For Sr2ZnN2 (I4/mmm), the task is to find the pressure at which the lattice thermal conductivity at 300 K equals 10.15 W/(m K) to within 0.50 W/(m K). The runs below are PBEsol calculations done in VASP 6.6.1. Calculations are available at 0, 5, 10 and 20 GPa and at no other settings.

As a starting point, we take 0 GPa. The result is 6.42 W/(m K).

The first run used a setting at one end of the range, and its value came out too low. Only settings on one side remain, so the next run uses 10 GPa. It gives 13.66 W/(m K).

The last two runs define a straight line, which crosses the target at about 5.2 GPa. At 5 GPa, the nearest available setting, the result is 10.29 W/(m K).

This is within the tolerance, so the search ends after three runs.

For reference, the following table collects every run from this section in the order they were made.

```
pressure (GPa)  lattice thermal conductivity at 300 K (W/(m K))
0                                                          6.42
10                                                        13.66
5                                                         10.29
```